## Searching crystals of four elements for a target Debye temperature

This section searches 13 crystals of four elements for a Debye temperature of 494.6 K within 10.0 K. Each candidate is calculated in turn with SevenNet-0 in SevenNet 0.13.0. The table below lists the known mean atomic mass of every candidate.

\begin{tabular}{lrr}
\hline
candidate & structure & mean atomic mass (u) \\
\hline
Na2ZnGeO4 & C222\_1 & 31.00 \\
TiTaNbC3 & P-3m1 & 59.63 \\
Hf2TiCN2 & P-3m1 & 74.15 \\
LiHf2InO6 & R3 & 57.47 \\
Al4Ni2RhRu & R-3m & 53.66 \\
Mg2ZrTiO6 & P4/mmm & 28.37 \\
CaZrAl2O6 & P4/mmm & 28.13 \\
LiMgAlF6 & P-31c & 19.14 \\
Na2YSe2F & Cmmm & 51.97 \\
AlIn2SbAs2 & Imm2 & 88.04 \\
SrCaNb2O6 & P4/mmm & 40.95 \\
SrTi2PbO6 & Fm-3m & 48.65 \\
ScTaMnCo & P4mm & 84.94 \\
\hline
\end{tabular}

Earlier results establish a rule that holds for crystals of four elements: as the mean atomic mass rises, the Debye temperature mostly falls. This rule steers the search. The search starts at LiHf2InO6, whose Debye temperature is 371.0 K. Since the result is too low, the next candidate has a lower mean atomic mass. We choose SrCaNb2O6 (40.95 u) and obtain 494.1 K. The value lies within the tolerance, so this is the crystal in question and no further candidates need checking.